We look among 13 crystals of space group C2 for one with a static permittivity of 6.28, within 0.30. The candidates are calculated one after the other with PBEsol, using the unnamed plane-wave code.

For each candidate, the band gap is already known from previous calculations. These values are collected below.

```
candidate,band gap (eV)
MgZn3Se2S2,1.9
Ge3SnO8,2.8
Li2ZnSiSe2S2,2.2
Al2Au2SeS3,1.6
Ge3SnS8,2.0
SiGe2SnO8,2.9
Mg2Cd2Te3Se,1.4
Al3Ga2As5,1.3
Sn2SeS3,1.5
Al4GaInAs2P4,1.3
B3BiO6,3.9
Al2Ga3InP6,1.5
GaPSe2S2,1.5
```

For crystals of space group C2, previous results indicate that the static permittivity is mostly lower where the band gap is larger. The search makes use of this when choosing the next crystal. We start with Mg2Cd2Te3Se. Its static permittivity is 9.48. That is too high, so the next candidate is a crystal with a larger band gap: Ge3SnO8, whose band gap is 2.8 eV. It gives 6.21. This crystal meets the requirement, and the search is complete.